Which of 12 aluminium-doped crystals has a substitution energy of −0.72 eV, within 0.07 eV? To find out, we run PET-OMat-S calculations in UPET 0.3.1, one candidate per run. Here is the change in volume per atom for every candidate, taken from earlier calculations:

```
candidate,crystal structure,defect,change in volume (%)
NiPtSi2,Pmn2_1,"Al-doped, cell of 32 atoms",1.714
CdS,I4/mmm,"Al-doped, +3% biaxial strain in the (001) plane, cell of 32 atoms",-0.588
In4Sb3As,P3m1,"Al-doped, cell of 32 atoms",-1.270
LuGa5Co,P4/mmm,"Al-doped, cell of 28 atoms",-0.138
IrO2,P4_2/mnm,"Al-doped, cell of 24 atoms",-2.000
SnPb3S4,Cmmm,"Al-doped, cell of 32 atoms",0.630
Zn2AuPtGe2,R3m,"Al-doped, cell of 24 atoms",-0.498
Si3GeC2,Cm,"Al-doped, cell of 24 atoms",0.590
Fe2Ni,Immm,"Al-doped, cell of 27 atoms",0.101
Ge3N4,P31c,"Al-doped, cell of 28 atoms",0.114
Zn2SiGeAs4,I-4,"Al-doped, cell of 32 atoms",0.617
Si3GeSn,R3m,"Al-doped, cell of 30 atoms",0.719
```

Going by earlier results for aluminium-doped crystals, those whose change in volume per atom is larger mostly have a substitution energy that is higher. That steers the next pick.

We start with Al-doped Si3GeC2, whose substitution energy comes out as −0.27 eV. The result exceeds the target, and the search turns to a smaller change in volume per atom. The choice is Al-doped Fe2Ni, at 0.101 %, which yields −0.73 eV. Here we have it: this crystal is the one we wanted.